# Determination of the share of S replaced by Se yielding a specified mean nearest-neighbour distance for NaBiS2 (I4_1/amd)

Calculations with LDA in VASP 6.6.1 were used to find the share of S replaced by Se at which NaBiS2 (I4_1/amd) attains a mean nearest-neighbour distance of 2.7870 Å, within 0.0010 Å. Only the values 0, 25, 50, 75 and 100 % can be sampled in the calculations.

The first run, at 100 %, gave 2.8981 Å. With the first run placed at the end of the range and its value found to be too high, the settings on one side were excluded. The calculation at 50 % followed and gave 2.8050 Å. The last step went in the right direction but not far enough, so the next run was made further on, at 0 %. It gave 2.7830 Å. With the target enclosed by the runs at 0 % and 50 %, the setting 25 % was chosen in between. It yielded 2.7865 Å. The target of 2.7870 Å was thus met within the tolerance, and no further runs were made. Interpolation between the runs places exactly 2.7870 Å at about 25.7 %.